Among 14 crystals that contain scandium, which one has a minimum direct gap of 1.6 eV, to within 0.1 eV? Each candidate is calculated in turn with PBE, using the unnamed code. The table below lists the formation energy of every candidate, taken from earlier calculations.

```
candidate,formation energy (eV/atom)
La2ScAl3O9 (P-3m1),-3.11
Sc4InN5 (I4/mmm),-1.42
Sc2O3 (R-3c),-3.51
ScZn2Al3O8 (Cm),-2.58
Y2Sc2AlIn3N8 (P2),-0.81
KScSn2O6 (P4/mmm),-1.79
ScGaO3 (R-3c),-2.56
YScGaN3 (Imm2),-1.08
ScAlGa2N4 (P-42m),-0.89
ScBiO3 (R3m),-2.32
ScAlB2N4 (P-42m),-0.75
ScGa3O6 (Cm),-2.17
ScInN2 (P3m1),-0.75
Sc2Ge2Te5 (Cm),-0.68
```

Previous work on crystals that contain scandium shows that a higher formation energy mostly comes with a smaller minimum direct gap, which gives us a sensible order in which to try the candidates.

The search begins with ScGaO3, for which the result is 3.1 eV. Too high. A higher formation energy should help, so YScGaN3 is next, with a formation energy of -1.08 eV/atom. It gives 1.7 eV. This crystal meets the requirement, so no further candidates need to be checked.